Among 10 crystals of three elements, one is sought whose minimum direct gap equals 2.25 eV within 0.10 eV. The candidates are calculated one after the other with PBE0 in VASP. Before these calculations, the structures were relaxed with PBEsol. The candidates are listed below together with their known mean atomic mass.

| candidate | structure | mean atomic mass (u) |
|---|---|---|
| NaIF2 | R-3m | 47 |
| K3AuO | Pm-3m | 66 |
| PbTiO3 | Amm2 | 61 |
| Al5InAs6 | P3m1 | 58 |
| CuAgO | Cmcm | 62 |
| RuSbAs | Pmn2_1 | 99 |
| Tl5CuSe8 | P-42m | 123 |
| YGaN2 | P-4m2 | 47 |
| TiSnO3 | cubic perovskite | 43 |
| AlPO4 | I-4 | 20 |

Among crystals of three elements, the minimum direct gap has in earlier results mostly fallen as the mean atomic mass rises, and the search is guided accordingly.

The search begins with NaIF2. Its minimum direct gap is calculated to be 4.92 eV. The value is too high. Taking RuSbAs next, whose mean atomic mass is 99 u and thus higher, gives 1.71 eV. Since the value is too low, a candidate with a lower mean atomic mass is chosen, namely K3AuO (66 u). The calculation gives 2.27 eV. The result matches the target of 2.25 eV within the tolerance, so this crystal is the one looked for, found after three runs.